The search covers 14 crystals that contain nitrogen. Sought: an effective hole mass of 1.26 mₑ within 0.04 mₑ, calculated with PBEsol in the unnamed plane-wave code, one candidate per run. Minimum direct gap of each candidate, from earlier calculations:

| candidate | structure | minimum direct gap (eV) |
|---|---|---|
| ScInN2 | Pmmn | 1.933 |
| Mg2SiSnN4 | I-4 | 2.412 |
| YGa2InN4 | P3m1 | 0.776 |
| ZnH4SeN2 | P2_1 | 2.436 |
| Si3N4 | P6_3/m | 4.394 |
| Al4GaIn7N12 | P3m1 | 0.466 |
| YAlAsN | P3m1 | 2.149 |
| Si2Ge3SnN8 | Pm | 2.233 |
| TaNbN2 | Imm2 | 0.639 |
| Sc3AlInN5 | Cm | 1.425 |
| Hf2GeN4 | P-3m1 | 0.606 |
| Y2AlN3 | Immm | 1.065 |
| ZrSi3Ge2N8 | Pm | 2.545 |
| Sc3GaInN5 | R3m | 1.687 |

Guide for the search: in crystals that contain nitrogen, earlier results pair a larger minimum direct gap mostly with a larger effective hole mass.

Run 1: Hf2GeN4. Result 0.86 mₑ. Since the value is below the target, Sc3GaInN5 follows, with its larger minimum direct gap of 1.687 eV. It gives 0.59 mₑ. Contrary to the expected trend, Sc3GaInN5 ends up further from the target. The minimum direct gap does not account for everything. Being below the target, this result points to a crystal with a larger minimum direct gap. ZrSi3Ge2N8, whose minimum direct gap is 2.545 eV, gives 1.27 mₑ. The target was 1.26 mₑ, and this crystal meets it. Search stopped after three runs.